Uniaxial stress of Al5Ni3Cu2 (P4/mmm) as a function of strain along [110] under uniaxial stress

Calculations with PBEsol in SIESTA are used to identify the strain along [110] under uniaxial stress that brings the uniaxial stress of Al5Ni3Cu2 (P4/mmm) to 3.444 GPa, within 0.500 GPa. Results can be obtained at -3, -1.5, +1.5 and +3 %, and at no other settings.

A first calculation is carried out at +3 % and returns 4.898 GPa.

It is known that more stretching needs more tensile stress. As the value at this stage is too high, the search proceeds to +1.5 %, which gives 2.548 GPa.

No available setting reproduces the target of 3.444 GPa within the tolerance. It lies between the results for the neighbouring settings +1.5 % and +3 %, of which +1.5 % comes closer, giving 2.548 GPa. A straight line through the two results reaches the target at approximately +2.1 %.